### Formation energy screening of crystals that contain scandium

Among 10 crystals that contain scandium, we look for one whose formation energy equals −1.158 eV/atom within 0.100 eV/atom. CP2K 2026.2 calculates the formation energy at the PBE level for one candidate at a time.

The following table gives the mean nearest-neighbour distance of the candidates, taken from earlier calculations.

```
candidate	structure	mean nearest-neighbour distance (Å)
ScBiSeO2	Cmcm	2.3520
Sc2B2S5O	C2	1.8111
Sc4InN5	Immm	2.2417
LaLuSc2O6	Pm	2.1217
CaMgScGe2	Cmmm	2.7915
Sc3TlN	Pm-3m	2.4223
Sc2Si2O7	C2/m	1.7232
LaScTa2O8	C2	1.9694
ScPt	CsCl type	2.8580
ScAlP2	R3m	2.4350
```

The choice draws on earlier results for crystals that contain scandium: where the mean nearest-neighbour distance is larger, the formation energy is mostly higher as well.

Starting with ScBiSeO2, we obtain −1.871 eV/atom. That is too low, so the next candidate has a larger mean nearest-neighbour distance: ScAlP2, at 2.4350 Å. It gives −0.779 eV/atom. A linear estimate places the target at about 2.4062 Å in mean nearest-neighbour distance, so we run Sc3TlN, whose mean nearest-neighbour distance of 2.4223 Å is nearest. The result is −1.104 eV/atom. That result matches the target within the tolerance, and this crystal is the one the search looks for.